We now ask which of 12 crystals of four elements has a longitudinal speed of sound of 2.413 km/s, within 0.200 km/s. The longitudinal speed of sound is calculated with PBEsol in VASP, one candidate at a time.

The table below lists the mean atomic mass of each candidate, which is already known.

```
candidate    structure  mean atomic mass (u)
BaSrIN             R3m                    91
ZrSiCN          P4/mmm                    36
AlGa2InAs4       P-42m                    73
Al3CoNiRu         P3m1                    50
CsRbPt3S4         Fmm2                   104
Li2InPTe        P4/mmm                    57
KSnPBr2          P-6m2                    70
Li2Ag2BrCl3        R3m                    52
La2MgSiO6          R-3                    43
Ag6AsPSe8           Pm                    87
Sc2AlGaN4         Pmmm                    30
AlIn4As2P3         R3m                    73
```

In earlier results for crystals of four elements, crystals whose mean atomic mass is higher mostly have a longitudinal speed of sound that is lower. This gives us a reasonable order in which to try the candidates. Our starting candidate is AlIn4As2P3. Its longitudinal speed of sound turns out to be 4.738 km/s. This is too high, so we turn to a crystal with a higher mean atomic mass: CsRbPt3S4, whose mean atomic mass is 104 u. It gives 2.344 km/s. This crystal is the one we were looking for, so the search ends here.